Density of GaInHgTe4 (I-4) as a function of biaxial strain in the (001) plane

Calculations in the unnamed code with PBE are used here. They should find the biaxial strain in the (001) plane at which GaInHgTe4 (I-4) reaches a density of 5.81 g/cm³, within 0.01 g/cm³. Only a limited set of settings is available. It consists of 0, +0.75, +1.5 and +2.25 %.

The search begins at +0.75 %, with a result of 5.88 g/cm³. Here the result is too high. It is known that stretching a crystal usually lowers its density. Following this, we try +2.25 %. It yields 5.81 g/cm³. The result matches 5.81 g/cm³ within the tolerance. We stop here.